We sought the biaxial strain in the (100) plane at which the mean nearest-neighbour distance of W2Mo2TeSe7 (Cm) reaches 2.589 Å, within 0.001 Å, using rVV10 calculations in the unnamed plane-wave code. Runs are available at -0.75, 0, +0.75 and +1.5 % and at no other settings.

The initial setting of 0 % results in 2.585 Å.

Because stretching a crystal usually moves its atoms apart, a result that is too low points towards +0.75 %. The calculation at that setting gives 2.589 Å.

This lies within the tolerance, and the search ends here.